# Finding the biaxial strain in the (100) plane that gives In2SbAs (P-4m2) a chosen density

Calculations with PET-OMAD-S+D3(BJ) in UPET 0.3.1 are used to find out at which biaxial strain in the (100) plane the density of In2SbAs (P-4m2) equals 5.95 g/cm³, within 0.01 g/cm³. Only the following settings are available for runs: -2.25, -1.5, -0.75 and 0 %.

The first run, at 0 %, gives 5.85 g/cm³.

Here stretching a crystal usually lowers its density. With the value so far too low, that places the next run at −1.5 %, and the result there is 5.95 g/cm³. Since this is within the tolerance, the search is finished after two runs.